## Selecting from crystals that contain tin by formation energy

This example searches 13 crystals that contain tin for a formation energy of −1.84 eV/atom, within 0.09 eV/atom. Using VASP with PBEsol, we calculate the candidates one by one.

The following table shows the volume per atom of the candidates, as found in earlier calculations.

| candidate | structure | volume per atom (Å³) |
|---|---|---|
| SiGe4Sn8Pb3 | P3m1 | 31.6 |
| Cd3SnS4 | P4/mmm | 20.6 |
| Si4GeSn3 | P2 | 25.3 |
| LaNbSn2O6 | Fm-3m | 15.6 |
| GaCuSn2O6 | R3 | 11.4 |
| Ba4ZrTiSn2O12 | I4/mmm | 13.9 |
| Ga2CuSn | Pmm2 | 17.9 |
| ZnCuAgSnSe4 | P1 | 24.2 |
| Pt4SiSn3 | Pm | 18.2 |
| CdSn2TeSe2 | Imm2 | 26.7 |
| Ni3Sn2Sb | P6/mmm | 16.9 |
| TiSn3O8 | Pmmm | 10.5 |
| MgGe2SnN4 | Cm | 13.3 |

Among crystals that contain tin, earlier results show a general pattern: where the volume per atom is larger, the formation energy is mostly higher as well. This helps guide the search.

Our first choice is GaCuSn2O6, and its formation energy turns out to be −1.48 eV/atom. This is too high, so a crystal with a smaller volume per atom comes next: TiSn3O8, with 10.5 Å³. It gives −1.87 eV/atom. Since the result lies within the tolerance of the target, this is the crystal we were searching for.